## Finding the strain along [0001] under uniaxial stress at which MgSiO3 (R-3) reaches a wanted density

We look for the strain along [0001] under uniaxial stress at which MgSiO3 (R-3) has a density of 3.749 g/cm³ (to within 0.005 g/cm³), using PBEsol in VASP. Runs can be performed at -2, -1, 0, +1 and +2 %, but not at any intermediate setting.

Our first run is at 0 % and gives 3.773 g/cm³. The result so far is too high. Since stretching a crystal usually lowers its density, we move to +1 %, which gives 3.746 g/cm³. This is within the tolerance, so the search ends here after two runs. By interpolation, the setting for exactly 3.749 g/cm³ is close to +0.89 %.